At what share of Si replaced by Sn does SiO2 (P6_3/mmc) have a density of 2.81 g/cm³, within 0.04 g/cm³? HSE06 runs in VASP are used to find out. At 0, 25, 50, 75 and 100 % a run is possible, and at no other setting.

Starting at 100 % yields 2.93 g/cm³. Already at an end of the range, the first run gave a value that is too high. That leaves settings on one side only. Next is 50 %, which gives 2.64 g/cm³.

A straight line through the last two runs reaches the target near 79 %. The nearest available setting is 75 %, which gives 2.83 g/cm³. Close enough to 2.81 g/cm³. The search stops after three runs.